The task is to find the pressure that gives HfO2 (P4_2/nmc) a band gap of 4.696 eV within 0.006 eV. Each run is an r2SCAN calculation in Quantum ESPRESSO 7.5. Before these calculations, the structures had been relaxed with PBEsol. Only 0, 4, 8 and 12 GPa are available as settings for the runs.

At 0 GPa, the first calculation gives 4.778 eV. The opening run was at the limit of the settings and gave too high a value. All other settings are therefore on the same side, and 8 GPa came next. It returned 4.693 eV. This is close enough to 4.696 eV, and the search ends after two runs. Interpolated, the exact target of 4.696 eV corresponds to about 7.72 GPa.